**A screen of crystals that contain vanadium for a chosen maximum zone-centre phonon frequency without LO shift**

The goal is a maximum zone-centre phonon frequency without LO shift of 363 cm⁻¹, within 10 cm⁻¹, among 9 crystals that contain vanadium. Each candidate is calculated in turn, using SevenNet-l3i5 in SevenNet 0.13.0. For each candidate, the volume per atom from earlier calculations is as follows.

| candidate | structure | volume per atom (Å³) |
|---|---|---|
| NbVMoSi6 | P2 | 13.74 |
| VMoN2 | P3m1 | 9.57 |
| VCr2N3 | R32 | 8.27 |
| VCo2Ni2Si3 | Pm | 11.64 |
| Hf2NbVN4 | C2/m | 10.85 |
| TiV4CN4 | P3m1 | 8.95 |
| Hf2TaVO8 | P2/m | 12.17 |
| Ta2VSi6 | Fmmm | 14.13 |
| Ba2ZrVS6 | P-3m1 | 24.44 |

The choice is guided by earlier results for crystals that contain vanadium: where the volume per atom is larger, the maximum zone-centre phonon frequency without LO shift is mostly lower.

For NbVMoSi6, the first candidate, the result is 390 cm⁻¹.

With the result too high, we turn to Ta2VSi6, which has a larger volume per atom (14.13 Å³). Result: 429 cm⁻¹.

This run on Ta2VSi6 went the wrong way, showing that volume per atom is not the only factor. We continue the search. With the result too high, we turn to Ba2ZrVS6, which has a larger volume per atom (24.44 Å³). Result: 367 cm⁻¹.

The search is therefore over: this crystal meets 363 cm⁻¹.